One candidate at a time, the density of states near the Fermi level is calculated with PBEsol in the unnamed code until one of 12 films with (110) faces that contain titanium gives 1.644 states/eV per atom within 0.040 states/eV per atom. Candidates and their mean nearest-neighbour distance from prior calculations:

| candidate | crystal structure | film | mean nearest-neighbour distance (Å) |
|---|---|---|---|
| Ti3Sn(110) | Fm-3m | 4.6 Å | 2.6545 |
| Ti7Ru14Si5Ge2(110) | – | 15 Å, Ge at the surface | 2.5357 |
| TiN(110) | rock salt | 17.8 Å | 2.0614 |
| TiNb2Mo3(110) | P4/mmm | 9.0 Å | 2.6610 |
| TiTaAlSi3(110) | – | 8 Å, Al at the surface | 2.5267 |
| Ti(110) | fcc | 12.9 Å | 2.7850 |
| Ti4Al6Rh5Ru5(110) | – | 10 Å, Ti at the surface | 2.5431 |
| Ti8V4C3O3(110) | – | 7 Å, V at the surface | 2.0367 |
| TiVC2(110) | P4/mmm | 8.4 Å | 2.0382 |
| TiWSi2Ge2(110) | F222 | 4.1 Å | 2.4686 |
| Ti2TaBi(110) | P4/mmm | 7.4 Å | 2.7685 |
| Ti2N(110) | rutile | 10.4 Å | 2.0315 |

Among films with (110) faces that contain titanium, those with a larger mean nearest-neighbour distance have mostly had a higher density of states near the Fermi level in earlier results. The choice follows this trend.

1. First run on TiWSi2Ge2(110): 0.560 states/eV per atom.
2. Since the value is below the target, Ti(110) follows, with its larger mean nearest-neighbour distance of 2.7850 Å. It gives 1.623 states/eV per atom.

That matches the target within tolerance. The search ends with this crystal.